**Which of the crystals that contain niobium has the formation energy I want?**

Which of 13 crystals that contain niobium has a formation energy of -0.314 eV/atom, within 0.070 eV/atom? I calculated the formation energy with PBE in VASP 6.6.1, one candidate at a time. The mean atomic mass is already known for all candidates, as listed here:

\begin{tabular}{lr}
\hline
candidate & mean atomic mass (u) \\
\hline
TiNb2CN2 (P-6m2) & 45.6 \\
TiNb (R-3m) & 70.4 \\
KNaTaNbO6 (Pmmm) & 43.2 \\
Ta5NbC6 (C2/m) & 89.1 \\
ZrNb2 (Fmmm) & 92.3 \\
TaNbC2 (C2) & 74.5 \\
NbFeS4 (Cmmm) & 46.2 \\
Ta4Nb4P3C5 (Cm) & 78.0 \\
NbVWSi6 (P2) & 55.1 \\
NbGe2 (Cmcm) & 79.4 \\
KNaNbBiO6 (Pmmm) & 46.0 \\
Nb9Fe2Ni2Si (I4/mcm) & 78.1 \\
TaNb2P3 (Immm) & 76.6 \\
\hline
\end{tabular}

To pick the next candidate, I leaned on a pattern seen in earlier results for crystals that contain niobium: where the mean atomic mass is higher, the formation energy is mostly higher as well.

1. I started with Nb9Fe2Ni2Si, which gives -0.207 eV/atom.
2. That is too high, so next comes a crystal with a lower mean atomic mass: TaNb2P3, with 76.6 u. It gives -0.558 eV/atom.
3. Since the value is too low, I chose Ta4Nb4P3C5, with a mean atomic mass of 78.0 u, which is higher. The result is -0.310 eV/atom.

So this is the crystal the search was meant to find.